Question: which of 8 crystals of three elements has a longitudinal speed of sound of 3.17 km/s, within 0.20 km/s? We calculate the longitudinal speed of sound with PET-OMAD-S in UPET, one candidate at a time. Here is the mean nearest-neighbour distance of each candidate, known from earlier calculations:

```json
[
  {"candidate": "TiNbC2 (P2/m)", "mean nearest-neighbour distance (Å)": 2.1653},
  {"candidate": "Ag5Br2Cl3 (Immm)", "mean nearest-neighbour distance (Å)": 2.7295},
  {"candidate": "Ti2MoN3 (I4/mmm)", "mean nearest-neighbour distance (Å)": 2.0911},
  {"candidate": "Al2InPt (P-3m1)", "mean nearest-neighbour distance (Å)": 2.5714},
  {"candidate": "YHfN2 (R-3m)", "mean nearest-neighbour distance (Å)": 2.2907},
  {"candidate": "LaRu4As12 (Im-3)", "mean nearest-neighbour distance (Å)": 2.4890},
  {"candidate": "SiGe5Pb4 (Imm2)", "mean nearest-neighbour distance (Å)": 2.6084},
  {"candidate": "InTlS2 (I4/mcm)", "mean nearest-neighbour distance (Å)": 2.6993}
]
```

In earlier results for crystals of three elements, mean nearest-neighbour distance and longitudinal speed of sound mostly move in opposite directions: a larger mean nearest-neighbour distance, a lower longitudinal speed of sound. That tells us where to look. First candidate: Ti2MoN3. Its longitudinal speed of sound comes out at 7.98 km/s. The result is above the target, so we move to a larger mean nearest-neighbour distance. SiGe5Pb4 has 2.6084 Å and gives 3.09 km/s. This is the crystal that was sought, with a value matching 3.17 km/s.